**Target volume per atom of MgZnGe2O6 (R3) and the corresponding strain along [11-20] under uniaxial stress**

Calculations with MACE-MPA-0 in MACE 0.3.16 were used to find the strain along [11-20] under uniaxial stress at which MgZnGe2O6 (R3) attains a volume per atom of 10.28 Å³, within 0.01 Å³. The settings available for the runs are limited to -2.4, -1.2, 0, +1.2 and +2.4 %.

The first run, at 0 %, gave 10.21 Å³. The result up to this point was too low. This, together with the fact that stretching a crystal usually gives it more volume, led to +1.2 % being calculated next, and 10.26 Å³ was obtained.

The last step went in the right direction but not far enough, so the next run was made further on, at +2.4 %. It gave 10.32 Å³. No setting was found to meet the target. Results for +1.2 % and +2.4 %, which are adjacent among the available settings, enclose 10.28 Å³, yet both lie outside the tolerance. Linear interpolation places the target near +1.6 %. The closest result, 10.26 Å³, was obtained for +1.2 %.

The runs described above are listed in the following table in the order in which they were performed.

\begin{tabular}{lr}
\hline
strain (\%) & volume per atom (Å³) \\
\hline
0 & 10.21 \\
1.2 & 10.26 \\
2.4 & 10.32 \\
\hline
\end{tabular}